### The density of HfPtGe (half-Heusler) as a function of strain along [001] under uniaxial stress

I sought the strain along [001] under uniaxial stress at which the density of HfPtGe (half-Heusler) comes to 12.921 g/cm³ with a tolerance of 0.004 g/cm³, running PBEsol calculations in Quantum ESPRESSO 7.5 at several settings. The available data are limited to the settings 0, +0.8, +1.6 and +2.4 %.

The first run, at 0 %, gives 12.977 g/cm³. The search has so far produced a value that is too high. As stretching a crystal usually lowers its density, the setting to try next is +0.8 %. Its result is 12.950 g/cm³. On a linear estimate from the last two runs, the target lies at about +1.66 %. The next run was therefore at +1.6 %, which is as close as the settings allow, and it gives 12.923 g/cm³. This meets the target of 12.921 g/cm³ within the tolerance, which concludes the search.

I summarise the runs of this section in the table below, keeping the order in which they were done.

| strain (%) | density (g/cm³) |
|---|---|
| 0 | 12.977 |
| 0.8 | 12.950 |
| 1.6 | 12.923 |